The goal is an ionisation energy of 4.47 eV for GeSe (single layer), within 0.03 eV. We vary the biaxial strain in its plane and calculate each setting with PBEsol in VASP 6.6.1. Only -1, 0, +1 and +2 % are available as settings for the runs.

The first run, at 0 %, gives 4.30 eV. The value is too low. With only one run we cannot tell the direction, so a second run at +1 % follows and gives 4.46 eV. This lies within the tolerance, so the search stops here after two runs.